Sifting through crystals that contain oxygen in pursuit of a given effective hole mass

Among 11 crystals that contain oxygen, is there one whose effective hole mass comes to 0.83 mₑ, within 0.04 mₑ? The effective hole mass of each candidate is worked out in turn, using r2SCAN+D3(BJ) in GPAW.

Here are the candidates alongside their band gap, as found in earlier calculations.

| candidate | structure | band gap (eV) |
|---|---|---|
| HgO | P3_221 | 1.431 |
| MgH2O2 | P-3m1 | 5.368 |
| CdH2O2 | P-3m1 | 2.284 |
| Mg2SO4 | P2/c | 0.990 |
| Zn2SO4 | P2/c | 3.071 |
| ZnSnO2 | P4/nmm | 1.470 |
| CaPbO2 | P-6m2 | 1.776 |
| ZnSn2O3 | Cmm2 | 0.772 |
| ZrMo2O8 | P-3m1 | 3.552 |
| SbPO4 | P2_1/m | 4.625 |
| ZnCdSn2O4 | Imm2 | 0.978 |

Among crystals that contain oxygen, a larger band gap has usually gone hand in hand with a larger effective hole mass. That pattern steers the search.

We start with ZnSn2O3, which gives 0.39 mₑ. To bring the value up, the next choice has a larger band gap: CaPbO2, at 1.776 eV, giving 0.84 mₑ. With that result, the search has found its crystal, after two runs.